Setting the lattice parameter c of NbSb2 (C2/m) by varying the share of Nb replaced by W

Our question concerns NbSb2 (C2/m): which share of Nb replaced by W yields a lattice parameter c of 8.270 Å within 0.003 Å? We proceed by running PET-OMAD-S calculations in UPET. Since calculations could be done at 0, 8.33, 16.67 and 25 % only, the question must be answered among these values.

A first calculation at 0 % yields 8.305 Å.

Too high at the outermost setting: the remaining candidates all lie on one side. Moving to 8.33 %, we obtain 8.287 Å.

A linear estimate based on the last two results gives about 16.2 %. The closest setting available is 16.67 %, and there the result is 8.268 Å.

That is close enough to 8.270 Å, and the search stops after three runs.